This search covers 13 crystals of three elements. The target is a minimum direct gap of 4.3 eV, with a tolerance of 0.1 eV, and I calculate the candidates singly with PBEsol+U in VASP. The starting point was a set of structures relaxed earlier with r2SCAN.

The candidates are listed below with their known values of mean atomic mass.

| candidate | structure | mean atomic mass (u) |
|---|---|---|
| ZnSnO2 | Pm | 54.02 |
| CuSbF4 | R-3m | 43.55 |
| Zn5CdS6 | P3m1 | 52.64 |
| MnCO3 | R-3c | 22.99 |
| SrZn2O3 | Immm | 44.40 |
| SrTiO3 | cubic perovskite | 36.70 |
| ZnCdSe2 | Pmc2_1 | 83.93 |
| NaCuO | I4/mmm | 34.18 |
| CuPN2 | I-42d | 30.63 |
| BiFeO3 | R3c | 62.56 |
| Li2NiO2 | Immm | 20.91 |
| TiSiO4 | Imm2 | 23.32 |
| CsMgCl3 | P6_3/mmc | 52.71 |

Earlier results for crystals of three elements indicate that the minimum direct gap tends to be smaller when the mean atomic mass is higher, so I chose candidates with this in mind.

First I calculated ZnCdSe2, and the minimum direct gap is 0.9 eV.

Since the result is too low, I moved to SrTiO3, whose mean atomic mass is lower at 36.70 u. The result is 2.8 eV.

The value is too low. So the next pick is MnCO3, whose mean atomic mass is lower, at 22.99 u. It gives 4.3 eV.

This crystal is the one that matches the target of 4.3 eV, so the search is complete.